We search 12 crystals that contain cobalt for one whose band gap on the k-point mesh equals 1.17 eV within 0.10 eV. Each candidate in turn gets a calculation with PBE+U in VASP 6.6.1. Zero stands for any gap under 0.1 eV.

The known mean atomic mass of all candidates appears in the following table.

```
candidate             mean atomic mass (u)
Gd2Co3Ge5 (Ibam)                        85
GaCoAgF6 (P321)                         39
Eu3Co6Sn5 (Immm)                       100
Ba6Y2Co4O15 (C2)                        55
TlCo2O3 (P-1)                           62
EuCoSn3 (Cmmm)                         113
KZn3CoF9 (Cc)                           33
Na11Li3Co2O9 (P3)                       21
Ti2Co2O7 (Fdd2)                         30
ZnTlCoF6 (P-31c)                        49
Cs2KCo3F9 (P6_3/mmc)                    44
GaCoAg2F7 (Imma)                        43
```

To choose among the candidates, the search uses what earlier results show for crystals that contain cobalt, namely that a higher mean atomic mass mostly comes with a smaller band gap on the k-point mesh.

The first candidate, ZnTlCoF6, gives 0.00 eV.

The value falls short, so the search moves to a lower mean atomic mass. Na11Li3Co2O9, at 21 u, returns 1.22 eV.

That matches the target of 1.17 eV, and the search stops after two runs.